At which biaxial strain in the (100) plane does the volume per atom of Fe3Co2Pd5 (C2/m) reach 13.52 Å³, within 0.02 Å³? We answer this with calculations using PBE in VASP 6.6.1. The available settings are -0.8, 0, +0.8 and +1.6 %. Values between them cannot be run.

The first run, at +1.6 %, gives 13.92 Å³. At this point the result is too high. It is known that stretching a crystal usually gives it more volume. Applying this, the next setting is +0.8 %, and the run gives 13.78 Å³.

A linear estimate from the last two runs puts the target near -0.69 %. We use the closest available setting, -0.8 %. It gives 13.52 Å³. No further runs are needed, because this value is within the tolerance. In total, the search took three runs.